Calculations with r2SCAN in VASP 6.6.1 are used, one candidate at a time, to find which of 11 crystals that contain indium has an effective hole mass of 0.62 mₑ to within 0.05 mₑ.

For each candidate, the minimum direct gap is already known from earlier calculations and is given in the following table.

```
candidate,minimum direct gap (eV)
Al2In2Sb3As (Pmm2),0.7
Ga3In2B3N8 (Pm),0.7
AlGa3In4N8 (P3m1),0.3
AlGaInAs3 (Cm),1.0
La2LuInO6 (R3),4.3
Al5InP6 (Cm),1.9
InS (Pnnm),2.2
YInN2 (C2/m),1.8
Al2GaIn2As5 (R3m),0.6
AlIn7P8 (P-42m),1.3
AlInS3 (Cm),2.2
```

Among crystals that contain indium, a larger minimum direct gap has mostly gone with a larger effective hole mass in earlier results, and the choice of candidates follows this.

The first candidate is AlGa3In4N8, with an effective hole mass of 0.35 mₑ.

To bring the value up, the next candidate is Al2In2Sb3As, whose minimum direct gap is larger at 0.7 eV. The result is 0.12 mₑ.

Against the rule of thumb, Al2In2Sb3As lands further from the target, which shows that minimum direct gap alone does not decide the outcome. The search goes on. With the value too low, YInN2 follows, having a larger minimum direct gap of 1.8 eV. It gives 0.63 mₑ.

This crystal is therefore the one that was sought.